Target: maximum gap near the Fermi level of 2.46 eV (tolerance 0.10 eV). Candidates: 11 cadmium-doped crystals. Method: PBEsol, VASP 6.6.1, one candidate per run.

The distance to the site's neighbours of each candidate is known from earlier calculations:

```
candidate	crystal structure	defect	mean distance to neighbours (Å)
GaInP2	P3m1	Cd-doped, cell of 36 atoms	2.5320
AlB2N3	I-4m2	Cd-doped, cell of 30 atoms	2.0463
ZnS	P6_3mc	Cd-doped, cell of 32 atoms	2.4732
LiZnN	half-Heusler	Cd-doped, cell of 48 atoms	2.2864
Al7GaN8	Cmmm	Cd-doped, cell of 32 atoms	2.2083
AlN	wurtzite	Cd-doped, cell of 36 atoms	2.1642
ZnGa2O4	spinel	Cd-doped, cell of 56 atoms	2.1167
ScAl3N4	P3m1	Cd-doped, cell of 32 atoms	2.1818
Al3Ga2P4N	Cm	Cd-doped, cell of 30 atoms	2.4743
LuSc3N4	R-3m	Cd-doped, cell of 32 atoms	2.3746
ScAlGa2N4	P-42m	Cd-doped, cell of 32 atoms	2.2079
```

For cadmium-doped crystals, earlier results indicate that the maximum gap near the Fermi level is mostly smaller where the distance to the site's neighbours is larger. Candidates are selected accordingly. The first candidate is Cd-doped Al3Ga2P4N. Its maximum gap near the Fermi level is 0.79 eV. Below target. A candidate with a smaller distance to the site's neighbours is taken: Cd-doped Al7GaN8, distance to the site's neighbours = 2.2083 Å, giving 2.53 eV. This is the crystal being searched for, and the search ends.